## The effective electron mass across crystals that contain germanium and the search for a chosen value

The aim is to identify, among 14 crystals that contain germanium, one with an effective electron mass of 0.17 mₑ within 0.02 mₑ, and to this end the candidates are calculated one at a time with PBE in VASP 6.6.1. For each of the candidates, the band gap is known from previous calculations, as summarised in the table that follows.

| candidate | structure | band gap (eV) |
|---|---|---|
| Sc2HfGeO7 | Cm | 4.3 |
| Na4SiGeSO5 | Cm | 2.8 |
| Ge3SnTe2S2 | Pm | 0.6 |
| GeSnO3 | C2/c | 1.4 |
| Li2Al2SiGe3O12 | P1 | 3.6 |
| ZrTiGe2O6 | Fm-3m | 1.6 |
| SiGe2SnO8 | Cmm2 | 1.4 |
| MgGeO2 | Pm | 1.3 |
| GeSeS | I2_12_12_1 | 1.8 |
| Zn2GeO3 | P6_3mc | 0.8 |
| BaMoGeO6 | P312 | 1.7 |
| Li2Be2GeS | P4mm | 0.5 |
| GeC2O6 | C2 | 4.1 |
| K2GeO3 | C2/c | 2.6 |

The choice of candidates is guided by earlier results for crystals that contain germanium, in which the effective electron mass is mostly larger where the band gap is larger.

For the first candidate, GeSnO3, the result is 0.40 mₑ.

Because the value exceeds the target, Ge3SnTe2S2 is tried next, since its band gap of 0.6 eV is smaller. It returns 0.18 mₑ.

This crystal is therefore the one that was sought, and the search ends here.